The question is at which biaxial strain in the (0001) plane the density of Si5Ge (P3m1) reaches 2.71 g/cm³, within 0.01 g/cm³. It is answered by calculations with optB88-vdW in CP2K 2026.2. At settings other than 0, +0.75, +1.5 and +2.25 %, no runs could be done.

The search begins at 0 %, where the result is 2.82 g/cm³. It is known that stretching a crystal usually lowers its density. With the current value too high, the search therefore moves to +1.5 %, where the result is 2.75 g/cm³. A linear estimate from the last two results places the target near +2.36 %. The run is made at +2.25 %, the closest available setting, and yields 2.71 g/cm³. This result is close enough to the target of 2.71 g/cm³, so the search stops here, after three runs in total.